Using rigid-ion Morse in LAMMPS 22 Jul 2025, the pressure was adjusted from run to run to bring the density of MgO (rock salt) to 3.69 g/cm³, within 0.02 g/cm³. The available settings are limited to 0, 5, 10 and 20 GPa.

At 0 GPa, the starting point, the result is 3.51 g/cm³. It is known that pressure raises the density. As the value at this point was too low, 10 GPa was chosen next and returned 3.70 g/cm³. As this is close enough to the target of 3.69 g/cm³, no further runs were needed.